# A target band gap among crystals that contain arsenic

Target: a band gap of 0.77 eV, within 0.06 eV, among 13 crystals that contain arsenic. Each candidate is calculated in turn using revPBE+D3(BJ) in GPAW. All structures were relaxed with PBE before these calculations.

The mean atomic mass of each candidate is already known and is listed below.

```
candidate,mean atomic mass (u)
Ga2SbAs (R3m),84.03
Al4SbAs3 (P-43m),56.81
MgSnAs2 (I-42d),73.21
Ga2In2SbAs2P (C2),83.96
Al2GaAs2P (P3m1),50.75
AlAs (zinc blende),50.95
Al2Sb2AsP3 (Amm2),58.17
AlGa4Sb2AsP2 (Cm),68.63
Al2Ga2AsP3 (Amm2),45.16
Sr2Ag2PbAs (P-6m2),112.18
AlGa4Sb2As2P (Cm),73.02
Ga2SbAs (Ima2),84.03
Ga2In2Sb2AsP (P1),89.81
```

The choice is guided by earlier results for crystals that contain arsenic: where the mean atomic mass is higher, the band gap is mostly smaller.

1. First comes AlGa4Sb2As2P. Its band gap is 0.29 eV.
2. As the value is below the target, Al2Sb2AsP3 is chosen next for its lower mean atomic mass of 58.17 u. It yields 0.00 eV.
3. The result for Al2Sb2AsP3 moved away from the target, against the rule of thumb, so the mean atomic mass is not all that counts. The search continues. As the value is below the target, Al2Ga2AsP3 is chosen next for its lower mean atomic mass of 45.16 u. It yields 1.50 eV.
4. A linear estimate from the last two results places the target near a mean atomic mass of 51.49 u. The closest remaining candidate is AlAs, at 50.95 u, which gives 1.55 eV.
5. Contrary to the rule of thumb, the result for AlAs moves away from the target, so the mean atomic mass is only a rough guide. The search continues. As the value is above the target, Al4SbAs3 is chosen next for its higher mean atomic mass of 56.81 u. It yields 0.78 eV.

Close enough to 0.77 eV, so this crystal is the one looked for.